## Matching a wanted mean nearest-neighbour distance within crystals that contain bismuth

Which of 12 crystals that contain bismuth has a mean nearest-neighbour distance of 1.836 Å, within 0.030 Å? We calculate the mean nearest-neighbour distance one candidate at a time with SevenNet-l3i5+D3(BJ) in SevenNet. The known mean atomic mass of all candidates is listed in the following table.

```
candidate	structure	mean atomic mass (u)
BiSbO4	Cmmm	65.8
BiOF	P4/nmm	81.3
TaBiO4	Cmc2_1	75.7
ScBiO3	P3m1	60.4
KZr2BiO6	Amm2	52.7
Bi2O3	Fd-3m	93.2
AgBiTeCl2	Cmcm	103.1
Li2LuBiS4	C2/m	65.8
GeSn3Bi4O14	R-3m	67.7
AlBiO4	P3_221	50.0
BiSb3Te6	Cm	134.0
Sc2AlBiO6	P-6m2	42.2
```

For crystals that contain bismuth, earlier results link a higher mean atomic mass to a larger mean nearest-neighbour distance in most cases. Candidates are picked with this in mind.

The calculation for AgBiTeCl2, the first candidate, yields a mean nearest-neighbour distance of 2.850 Å. Since the value is above the target, we turn to AlBiO4, with a lower mean atomic mass of 50.0 u. It returns 1.817 Å. That meets the target of 1.836 Å within the tolerance. The search ends here, after two runs.